Status of the search among crystals of space group C2 that contain tellurium for a wanted density

Among 11 crystals of space group C2 that contain tellurium, I am looking for one with a density of 6.557 g/cm³, within 0.100 g/cm³. I calculate the density one candidate at a time with HSE06 in VASP. The mean atomic mass of each candidate is already known and is listed below.

```
candidate      mean atomic mass (u)
Li2Ga2TeS3                     47.1
In2Ag2TeSe3                   101.2
In2Ag2Te3Se                   113.4
In2Cu2Te3S                     96.4
Cu2HgSnTe4                    119.6
BeCu2GeTe2Se2                  77.7
Li2Ga2TeSe3                    64.7
AlGa3Ag4Te8                   105.5
Ga2Cu2TeS3                     61.3
Ga2Au2TeS3                     94.6
Li2Ga2TeO3                     41.1
```

Earlier results for crystals of space group C2 that contain tellurium show that those with a higher mean atomic mass mostly have a higher density, and I used this to guide my choice.

I started with Li2Ga2TeS3. Its density comes out as 3.531 g/cm³. The value is too low. So the next pick is Cu2HgSnTe4, whose mean atomic mass is higher, at 119.6 u. It gives 6.542 g/cm³. This crystal meets the target of 6.557 g/cm³, and I stopped the search here.